Among 9 crystals of space group Pmn2_1, we search for one with a maximum zone-centre phonon frequency without LO shift of 219.1 cm⁻¹ within 8.0 cm⁻¹, calculating each candidate separately with PET-MAD-S 1.6 in UPET.

The table gives the known mean atomic mass of the candidates.

```
candidate,mean atomic mass (u)
LaNbSi2,72.0
ZnAg2SnS4,66.0
IrTeSe,132.9
InCuAu2Sn4,130.9
VWCN,65.2
YNbSi2,59.5
ScNbSi2,48.5
HfPtSi2,107.4
In2TeS,97.3
```

Earlier results for crystals of space group Pmn2_1 show that those with a higher mean atomic mass mostly have a lower maximum zone-centre phonon frequency without LO shift. This guides the choice of the next candidate.

To start, we take VWCN, which gives 739.2 cm⁻¹.

To bring the value down, IrTeSe is calculated (mean atomic mass 132.9 u, higher): 223.9 cm⁻¹.

Here we have found the crystal in question, and no further run is needed.